The question is which biaxial strain in the (100) plane brings the density of HfNiGe2 (Pmn2_1) to 9.991 g/cm³, within 0.040 g/cm³. Calculations with PBEsol in VASP answer it. Runs are possible only at -3, -1.5, 0, +1.5 and +3 %.

Starting at 0 % yields 10.158 g/cm³. So far the result is too high. Since stretching a crystal usually lowers its density, the next setting is +1.5 %. It gave 9.974 g/cm³. This matches the target within the tolerance. The search ends here.